## Identifying one of the crystals of two elements with a specified density

Among 12 crystals of two elements, a crystal with a density of 2.780 g/cm³ is sought, within a tolerance of 0.400 g/cm³. Each candidate is calculated in turn, with PBEsol in the unnamed code. As a guide, the mean atomic mass of each candidate is tabulated below.

```json
[
  {"candidate": "Zn4Ni", "structure": "I4/mmm", "mean atomic mass (u)": 64.04},
  {"candidate": "HgSe", "structure": "zinc blende", "mean atomic mass (u)": 139.78},
  {"candidate": "MoO3", "structure": "P6/mmm", "mean atomic mass (u)": 35.99},
  {"candidate": "Al2S3", "structure": "R-3c", "mean atomic mass (u)": 30.03},
  {"candidate": "TiAl", "structure": "P4/nmm", "mean atomic mass (u)": 37.42},
  {"candidate": "ScAu2", "structure": "I4/mmm", "mean atomic mass (u)": 146.30},
  {"candidate": "CrNi4", "structure": "I4/m", "mean atomic mass (u)": 57.35},
  {"candidate": "AgMo", "structure": "R-3m", "mean atomic mass (u)": 101.91},
  {"candidate": "LuAu2", "structure": "I4/mmm", "mean atomic mass (u)": 189.64},
  {"candidate": "PdSn", "structure": "P6/mmm", "mean atomic mass (u)": 112.56},
  {"candidate": "Ti4Al3", "structure": "P6/mmm", "mean atomic mass (u)": 38.92},
  {"candidate": "La3Ce", "structure": "Cu3Au type", "mean atomic mass (u)": 139.21}
]
```

Previous results for crystals of two elements point to a common tendency, namely that a higher mean atomic mass mostly accompanies a higher density. This informs the choice. For TiAl, the first candidate, the calculation gave 3.865 g/cm³. The value lies above the target. The next calculation was for Al2S3, which has a lower mean atomic mass (30.03 u), and the result was 2.919 g/cm³. This identifies the crystal in question, and no further candidates were examined.